Looking for a target ionisation energy among films with (110) faces

So we have 13 films with (110) faces to pick from. Target ionisation energy: 4.436 eV, tolerance 0.100 eV. Calculations are PBEsol in the unnamed code, one crystal at a time. We already know the mean nearest-neighbour distance of each candidate from earlier calculations. Here they are.

```
candidate      crystal structure                    film  mean nearest-neighbour distance (Å)
Si4GeC(110)                  P-1                  13.8 Å                               2.0055
Lu2Si2O7(110)               C2/m                   5.3 Å                               1.7256
LaSO(110)                   Cmce                  10.7 Å                               2.2113
GaPO4(110)                C222_1                   5.0 Å                               1.5959
MgO(110)               rock salt                  11.9 Å                               2.0523
CdPb4Te5(110)               I4/m                  14.2 Å                               2.9909
NaPN2(110)                 I-42d                  10.5 Å                               1.8040
KF(110)                rock salt                   9.4 Å                               2.5736
Ca2Ge3O8(110)               C2/m                  15.4 Å                               1.9022
GaP(110)                       –  10 Å, P at the surface                               2.3359
SiO2(110)                 rutile                   8.9 Å                               1.7343
Y2Si2O7(110)                C2/m                  16.1 Å                               1.7393
ZnMoO4(110)                 P2/c                  10.8 Å                               1.8224
```

Earlier results on films with (110) faces tell us something. Mean nearest-neighbour distances and ionisation energies mostly move in opposite directions there. A larger mean nearest-neighbour distance points to a lower ionisation energy. That guides the search.

1. We start with KF(110). Its ionisation energy comes out at 5.628 eV.
2. Too high. So next we want a larger mean nearest-neighbour distance. That's CdPb4Te5(110), at 2.9909 Å. It gives 4.492 eV.

That is within the tolerance of the target. So we have found it, after two runs.